The target is a minimum direct gap of 1.905 eV for B6PN5 (R32), within 0.005 eV. The setting to vary is the pressure. Each run uses rev-vdW-DF2 in Quantum ESPRESSO. We can run the calculation at 0, 1, 2 and 4 GPa, and at no other setting.

First run: at 1 GPa, the value is 1.876 eV. The value is too low. With one run, the direction is unclear. We add a run at 4 GPa, with result 1.807 eV. A straight line through the last two runs reaches the target at about −0.3 GPa. The nearest available setting is 0 GPa. It gives 1.905 eV. That lies within the tolerance. The search took three runs.